The target is a maximum zone-centre phonon frequency without LO shift of 483.4 cm⁻¹, within 30.0 cm⁻¹, among 15 crystals of three elements. Each candidate's maximum zone-centre phonon frequency without LO shift is calculated in turn with r2SCAN in the unnamed code.

For each candidate, the volume per atom is known from previous calculations:

<table>
<tr><th>candidate</th><th>structure</th><th>volume per atom (Å³)</th></tr>
<tr><td>HfTi3Ge2</td><td>I4mm</td><td>16.95</td></tr>
<tr><td>La5Pb3C</td><td>P6_3/mcm</td><td>31.19</td></tr>
<tr><td>ZnHg3Te4</td><td>P-43m</td><td>33.63</td></tr>
<tr><td>Si5GeSn2</td><td>Cmm2</td><td>23.74</td></tr>
<tr><td>In3As2P</td><td>Pmm2</td><td>27.54</td></tr>
<tr><td>SrWO4</td><td>I4_1/a</td><td>14.67</td></tr>
<tr><td>ZrCo3B2</td><td>P6/mmm</td><td>10.14</td></tr>
<tr><td>YNbO4</td><td>P-4m2</td><td>11.46</td></tr>
<tr><td>KAsO2</td><td>R-3m</td><td>14.27</td></tr>
<tr><td>NaAgTe</td><td>P4/nmm</td><td>25.64</td></tr>
<tr><td>Lu2Si2O7</td><td>C2/m</td><td>12.54</td></tr>
<tr><td>ZrAl6W</td><td>P4/mmm</td><td>16.01</td></tr>
<tr><td>LiLaSi3</td><td>I4mm</td><td>18.79</td></tr>
<tr><td>InCu2Au</td><td>P4/mmm</td><td>15.32</td></tr>
<tr><td>ZrHfO4</td><td>P2/c</td><td>14.18</td></tr>
</table>

Earlier results for crystals of three elements show that those with a larger volume per atom mostly have a lower maximum zone-centre phonon frequency without LO shift. I used this to choose the candidates.

The first candidate is SrWO4, with a maximum zone-centre phonon frequency without LO shift of 933.1 cm⁻¹. The result is above the target, so I took NaAgTe, with a larger volume per atom of 25.64 Å³. It gives 142.3 cm⁻¹. A linear estimate through the last two results puts the volume per atom at about 20.91 Å³. The nearest remaining crystal, LiLaSi3 at 18.79 Å³, gives 474.0 cm⁻¹. This crystal is the one being sought, so the search ends after three runs.